## A target mean nearest-neighbour distance among crystals that contain ruthenium

We look for a crystal among 12 crystals that contain ruthenium whose mean nearest-neighbour distance is 1.751 Å, to within 0.030 Å. Each candidate is calculated in turn, using PBEsol in the unnamed code.

Below, the candidates are listed with their known mean atomic mass.

<table>
<tr><th>candidate</th><th>mean atomic mass (u)</th></tr>
<tr><td>Li3RuC4 (Immm)</td><td>21.2</td></tr>
<tr><td>CoNiRuSi6 (Imm2)</td><td>43.0</td></tr>
<tr><td>Ta2NbRu3 (P4/mmm)</td><td>126.3</td></tr>
<tr><td>TaCo2Ru (P4/mmm)</td><td>100.0</td></tr>
<tr><td>TiV2RuO8 (Cm)</td><td>31.6</td></tr>
<tr><td>RuW2MoC4 (Pmm2)</td><td>76.6</td></tr>
<tr><td>RuMoSi2 (Pmm2)</td><td>63.3</td></tr>
<tr><td>VRu3 (Cu3Au type)</td><td>88.5</td></tr>
<tr><td>RuO3 (P6_322)</td><td>37.3</td></tr>
<tr><td>Sc2TaNbRu4 (P4/mmm)</td><td>96.0</td></tr>
<tr><td>HfRu2Si2 (I4/mmm)</td><td>87.4</td></tr>
<tr><td>SrZnRuO4 (I4mm)</td><td>45.4</td></tr>
</table>

Within crystals that contain ruthenium, the mean atomic masses and mean nearest-neighbour distances from earlier results mostly rise together. A higher mean atomic mass thus points to a larger mean nearest-neighbour distance. This guides which candidate is tried next.

The first candidate is RuW2MoC4. Its mean nearest-neighbour distance comes out as 2.165 Å.

The target is lower than this result. A candidate with a lower mean atomic mass is therefore chosen. RuO3, at 37.3 u, gives 1.878 Å.

The result exceeds the target. So we choose Li3RuC4, whose mean atomic mass is lower at 21.2 u. Its result is 1.748 Å.

This is the crystal that was looked for. No further candidates need to be checked.